The task is to find, among 12 crystals of space group I-42d, a crystal whose band gap is 1.93 eV, with a tolerance of 0.08 eV. Each candidate is calculated in turn using HSE06 in the unnamed plane-wave code. Before these calculations, the structures were relaxed with r2SCAN. The table below gives the mean atomic mass of each candidate, which is known in advance.

| candidate | mean atomic mass (u) |
|---|---|
| AlAgSe2 | 73.2 |
| In2GeTe | 107.5 |
| CdSnAs2 | 95.2 |
| ZnSiAs2 | 60.8 |
| ZnGeP2 | 50.0 |
| NaPN2 | 20.5 |
| CdGeAs2 | 83.7 |
| CdPbAs2 | 117.4 |
| CdSiAs2 | 72.6 |
| ScCuS2 | 43.2 |
| AlCuSe2 | 62.1 |
| GaAgSe2 | 83.9 |

For crystals of space group I-42d, previous results indicate that the band gap is mostly smaller where the mean atomic mass is higher. The search makes use of this when choosing the next crystal.

1. First, ScCuS2 is calculated, giving 2.19 eV.
2. That is too high, so the next candidate is a crystal with a higher mean atomic mass: ZnGeP2, whose mean atomic mass is 50.0 u. It gives 1.91 eV.

This crystal is therefore the one we were looking for, and no further candidates need checking.